### Matching a desired surface energy within a set of films that contain manganese

We want to find, among 14 films that contain manganese, one whose surface energy is 1.744 J/m² to within 0.060 J/m². Each candidate is calculated in turn with PBEsol in GPAW. Earlier calculations give the mean nearest-neighbour distance for every candidate, as listed in the following table.

```
candidate      crystal structure    film  mean nearest-neighbour distance (Å)
MnGaCo2(110)             Heusler   8.0 Å                                2.402
MnAs(100)                   Pnma   8.1 Å                                2.410
Mn2ZnAl(110)              P4/mmm   5.7 Å                                2.559
MnZn2Au(110)              P4/mmm   5.9 Å                                2.632
MnCoSi(010)                 Pnma   5.4 Å                                2.301
TaMn2Al(110)             Heusler   4.2 Å                                2.443
LaMn2Si2(101)             I4/mmm   7.4 Å                                2.442
MnAu2(110)                I4/mmm   7.1 Å                                2.735
MnRh(110)              CsCl type   6.3 Å                                2.542
MnCo2Si(110)             Heusler   7.9 Å                                2.357
MnP(001)                    Pnma   8.7 Å                                2.255
LaMnSi(100)               P4/nmm  10.0 Å                                2.495
MnBi(10-10)            NiAs type  14.6 Å                                2.776
MnAlGe(100)               P4/nmm   9.6 Å                                2.477
```

In earlier results for films that contain manganese, the mean nearest-neighbour distance and the surface energy mostly move in opposite directions, those with a larger mean nearest-neighbour distance having a lower surface energy. We follow this trend in choosing. We begin with MnRh(110), which gives 2.245 J/m². Since the result is too high, we move to MnZn2Au(110), whose mean nearest-neighbour distance of 2.632 Å is larger. Its result is 1.453 J/m². Joining the two most recent results by a straight line, the target should lie at a mean nearest-neighbour distance of roughly 2.599 Å. We therefore try Mn2ZnAl(110) (2.559 Å) and obtain 2.069 J/m². Here the search comes to an end without success. According to the guiding rule and the values computed so far, the wanted crystal should have a mean nearest-neighbour distance from 2.559 Å to 2.632 Å, but no untried candidate lies in that range. The nearest result was that of MnZn2Au(110), 1.453 J/m².